At which biaxial strain in the (010) plane does the in-plane stress of Al3Pd5 (Pbam) reach -3.753 GPa, within 0.700 GPa? Calculations with PET-OMat-S in UPET are used to answer this question. Calculations are available only at the following settings: -3, -1.5, +1.5 and +3 %.

An initial run is made at +3 %, and it gives 5.447 GPa. It is well established that more stretching needs more tensile stress. As the current result was too high, the setting +1.5 % was the sensible next choice, and it returned 3.072 GPa.

A straight line through the previous two results meets the target at approximately -2.8 %. Running at the nearest available setting, -3 %, gives -7.962 GPa. Drawing a straight line through the last two points places the target near -1.3 %. The run is made at -1.5 %, the nearest possible setting, and returns -3.707 GPa. This meets the target within the tolerance, and four runs were needed in all.